## Locating a crystal of required minimum direct gap among crystals that contain germanium

Problem: from 14 crystals that contain germanium, find a crystal with a minimum direct gap of 1.53 eV (tolerance 0.10 eV). The minimum direct gap is computed with HSE06@PBE in GPAW 26.7.0 for one candidate at a time. All calculations used structures previously relaxed with r2SCAN+rVV10.

For all candidates the mean atomic mass is known in advance:

```
candidate   structure  mean atomic mass (u)
GeSnSb4Te8       C2/m                   121
Sr2GeSnF8        P4mm                    43
GeBi3SbS7        P3m1                    87
GeBi3SbSe7       P3m1                   115
GeO            P4/nmm                    44
GeICl            Pnma                    78
Ge3PbSe4           Pm                    93
Ge3Sn5O8         Imm2                    59
Zn3GeO4           R3m                    42
Ge2SeS             Pm                    64
Ge3PbS4            Pm                    69
Ge2Bi2Te5       P-3m1                   133
Ge3PbTe4           Pm                   117
Ge4TeSe3           Pm                    82
```

For crystals that contain germanium, earlier results suggest that a higher mean atomic mass usually comes with a smaller minimum direct gap, so the choice follows that trend.

For Ge2Bi2Te5, chosen first, the result is 1.02 eV. This is too low, so a crystal with a lower mean atomic mass is taken next: GeSnSb4Te8, with 121 u. It gives 0.52 eV. The rule of thumb fails for GeSnSb4Te8, whose result moved away from the target. The mean atomic mass is a guide, not a complete description, and further candidates are needed. A candidate with a lower mean atomic mass should bring the value up. The next one is GeBi3SbS7, whose mean atomic mass is 87 u, and it gives 1.12 eV. A straight line through the last two results puts the target at a mean atomic mass of about 64 u. Of the remaining candidates, Ge2SeS comes nearest (64 u) and gives 1.57 eV. With a result this close to 1.53 eV, this crystal is the one looked for, and the search is complete.